**A screen of crystals that contain mercury for a chosen transverse speed of sound**

Among 9 crystals that contain mercury, we look for a transverse speed of sound of 1.143 km/s. A deviation of up to 0.020 km/s is accepted. Candidates are calculated one by one with RPBE, using SIESTA. Earlier calculations give the mean nearest-neighbour distance of each candidate:

```
candidate         structure  mean nearest-neighbour distance (Å)
Rb2CdHgF6             Fm-3m                                2.470
CdHgSeS                P3m1                                2.655
HgTe            zinc blende                                2.879
NaAuHg                P-6m2                                2.978
MgHgTeSe                R3m                                2.723
RbHgF3     cubic perovskite                                2.523
Hg4TeS3               P-4m2                                2.643
HgTe               wurtzite                                2.879
NaLiHg                P-6m2                                3.012
```

Earlier results for crystals that contain mercury give a useful rule. A larger mean nearest-neighbour distance mostly comes with a lower transverse speed of sound. So the mean nearest-neighbour distance guides the choice.

1. For CdHgSeS, the first candidate, the transverse speed of sound is 1.519 km/s.
2. The result is above the target. Next: a crystal with a larger mean nearest-neighbour distance, namely NaAuHg (2.978 Å). Result: 1.139 km/s.

This crystal meets the target of 1.143 km/s. The search ends after two runs.